Identification of a crystal with a given elastic constant C11 from among crystals that contain aluminium

Among 14 crystals that contain aluminium, one is sought whose elastic constant C11 equals 145 GPa within 10 GPa. The candidates are calculated one after the other with SCAN in VASP. Earlier calculations provide the formation energy for every candidate, as shown below.

| candidate | formation energy (eV/atom) |
|---|---|
| Al2GaAsP2 (I-4m2) | -0.59 |
| Al4Sb3As (I-42m) | -0.29 |
| Al4SbAs3 (P-43m) | -0.47 |
| Al2BAsP2 (I-4m2) | -0.34 |
| CaZrAl2O6 (P4/mmm) | -3.33 |
| ZrAl2PbO6 (P4/mmm) | -2.87 |
| AlAs (zinc blende) | -0.60 |
| AlAs (wurtzite) | -0.59 |
| Al3SbAs2 (P3m1) | -0.43 |
| Al4As3P (P-43m) | -0.63 |
| YAlO3 (R32) | -3.48 |
| Al2SbAs (P-4m2) | -0.37 |
| Al2InAsP2 (I-4m2) | -0.55 |
| Al3BiSbP (P3m1) | -0.20 |

The choice is guided by earlier results for crystals that contain aluminium: where the formation energy is higher, the elastic constant C11 mostly takes a smaller value.

The first candidate is Al2GaAsP2, whose elastic constant C11 comes out as 166 GPa. The result lies above the target. The next choice is therefore Al2SbAs, whose formation energy of -0.37 eV/atom is higher. Its result is 122 GPa. The last two results, joined by a straight line, point to a formation energy of about -0.48 eV/atom. The nearest candidate left is Al4SbAs3 (-0.47 eV/atom), which gives 109 GPa. For Al4SbAs3, the result moved in the wrong direction, which shows that the formation energy is not the sole guide. The search is continued. Since the value is too low, a candidate with a lower formation energy is chosen, namely Al2InAsP2 (-0.55 eV/atom). The calculation gives 147 GPa. This lies within the tolerance, and the crystal is accordingly the one sought.